**Adjusting the share of C replaced by P to bring Hf2CN (R-3m) to a target lattice parameter a**

The task is to find the share of C replaced by P for which the lattice parameter a of Hf2CN (R-3m) equals 3.235 Å, allowing 0.003 Å. Runs are done with PET-MAD-S 1.6 in UPET. Calculations are limited to the settings 0, 6.25, 12.5 and 25 %.

Began at 6.25 % and got 3.253 Å. That is above the target. With only one point the direction is unclear, so a second run at 12.5 %, giving 3.269 Å. Reversed direction after a step the wrong way. The run at 0 % gives 3.235 Å. That meets the target of 3.235 Å within tolerance. No further runs needed.